**Target band gap: a search over crystals of three elements**

The aim is to find, among 10 crystals of three elements, one with a band gap of 1.1 eV ± 0.1 eV. Candidates are calculated one by one with PBE in FLEUR. Before these calculations, all structures had been relaxed with r2SCAN.

The table below gives the known mean atomic mass for each candidate.

| candidate | structure | mean atomic mass (u) |
|---|---|---|
| InCuO2 | R-3m | 53 |
| In4CuAg | I422 | 105 |
| YAlO3 | P6_3/mmc | 33 |
| AlIn2P3 | P3m1 | 58 |
| TiTaSi | P3_212 | 86 |
| TiMoSi2 | Pmm2 | 50 |
| Hf7VSi8 | Pmmm | 95 |
| Rb4TeS | R-3m | 84 |
| LaLuO3 | R-3c | 72 |
| HgAsSe2 | R-3m | 108 |

The choice is guided by earlier results for crystals of three elements. In these, the band gap is mostly smaller where the mean atomic mass is higher.

1. A first calculation on TiTaSi gives 0.0 eV.
2. This is too low. A crystal with a lower mean atomic mass is next: AlIn2P3, with 58 u. It gives 1.2 eV.

That is within the tolerance, so this crystal is the one sought. The search took two runs.